Finding the biaxial strain in the (010) plane that gives Ti2NbCo8W (Pmm2) a chosen maximum atomic spin moment

We searched for the biaxial strain in the (010) plane that gave Ti2NbCo8W (Pmm2) a maximum atomic spin moment of 0.34 μB, within 0.02 μB. The calculations used PBEsol in VASP. Runs were possible only at -1, 0, +1 and +2 %.

We started at 0 %. The result was 0.30 μB. That was too low. One run did not show which way to go, so we tried −1 %. It gave 0.25 μB.

Fitting a straight line to the last two points gave about +0.8 %. At +1 %, the nearest available setting, the value was 0.40 μB. Results for the neighbouring settings 0 % and +1 % bracketed the target of 0.34 μB. Neither was close enough. The best was 0 %, with 0.30 μB. A straight line between the two results hit the target at about +0.4 %. No setting was found.